This section follows a search for the biaxial strain in the (11-20) plane that gives GeSiC2 (R3m) a mean nearest-neighbour distance of 1.766 Å, within 0.002 Å, the mean nearest-neighbour distance being calculated with PBEsol in VASP. It should be kept in mind that the available settings are restricted to -3.6, -2.4, -1.2 and 0 %, and no calculation can be performed between or beyond them.

A first calculation at −1.2 % yields 1.751 Å.
It is known that stretching a crystal usually moves its atoms apart. With the current value too low, this fixes the side on which the search must continue, and the run with 0 % returned 1.765 Å.
The value is within the tolerance, so the search stops at this point.